Dependence of the transverse strain of Si5Ge6Sn (Pm) on the strain along [100] under uniaxial stress

This section determines the strain along [100] under uniaxial stress that brings the transverse strain of Si5Ge6Sn (Pm) to -0.293 %, to within 0.030 %, using PBE as implemented in VASP 6.6.1. Calculations are available only at the settings -1.6, -0.8, +0.8 and +1.6 %.

At -0.8 %, the first calculation yields 0.156 %.

At this stage the value was too high. It is known that a crystal that is stretched in one direction usually shrinks across it. The search therefore turned to +1.6 %, and the result was -0.293 %. At +1.6 %, the value of -0.293 % lies within the tolerance, so +1.6 % is the answer. In total, two runs were needed.